## Picking a crystal by mean nearest-neighbour distance among crystals of space group C2/m

The goal is to find, among 12 crystals of space group C2/m, a crystal whose mean nearest-neighbour distance is 2.19 Å to within 0.04 Å. The mean nearest-neighbour distance was computed with PET-OMat-S in UPET 0.3.1, candidate by candidate.

Known mean atomic mass for all candidates:

```
candidate,mean atomic mass (u)
AlCo2Ni,50.89
Cd5PbS6,80.13
Na2Cu2MoO6,33.18
Na2MnO3,24.82
ZrHf2C3,80.71
Cs3La2LuS6,86.99
CaZrMn4Si4,46.34
Fe3CoNi2,57.31
ZrHf3Ti2N6,67.21
Y2AlN3,41.14
KSb2,94.21
TaCu,122.25
```

For crystals of space group C2/m, earlier results suggest that those with a higher mean atomic mass mostly have a larger mean nearest-neighbour distance too. That helps narrow down which candidate to try. The first candidate is TaCu, and its mean nearest-neighbour distance comes out at 2.51 Å. Too high. Moving to a lower mean atomic mass, the next candidate is KSb2 (94.21 u), which gives 3.14 Å. KSb2 went in the opposite direction to what the mean atomic mass suggested, so the mean atomic mass is only a rough guide. Since the result is above the target, I picked a crystal with a lower mean atomic mass, Na2MnO3 with 24.82 u, and got 2.07 Å. The linear estimate from the last two results is a mean atomic mass of about 32.60 u. Na2Cu2MoO6 comes closest among those left, with 33.18 u, and gives 2.01 Å. Na2Cu2MoO6 went in the opposite direction to what the mean atomic mass suggested, so the mean atomic mass is only a rough guide. Since the result is below the target, I picked a crystal with a higher mean atomic mass, CaZrMn4Si4 with 46.34 u, and got 2.46 Å. Drawing a straight line through the previous two points, the target should be near a mean atomic mass of 38.44 u. The nearest remaining candidate is Y2AlN3, at 41.14 u, which gives 2.19 Å. It's within the tolerance, so this is the one. Total: six runs.